Finding the share of Sb replaced by As that gives GaIn4Sb5 (Imm2) the wanted mean nearest-neighbour distance

The mean nearest-neighbour distance of GaIn4Sb5 (Imm2) depends on the share of Sb replaced by As. Target: 2.563 Å, tolerance 0.008 Å. Each run is a PBEsol calculation in VASP. Results can be obtained only for 0, 40, 60, 80 and 100 %.

We begin at 40 % and get 2.630 Å.

Too high. The direction is not yet known. A probe at 80 % gives 2.583 Å.

The last two points, joined by a straight line, hit the target near 97 %. Next run: 100 %. Result: 2.564 Å.

The target was 2.563 Å. This result is within the tolerance, so the search stops.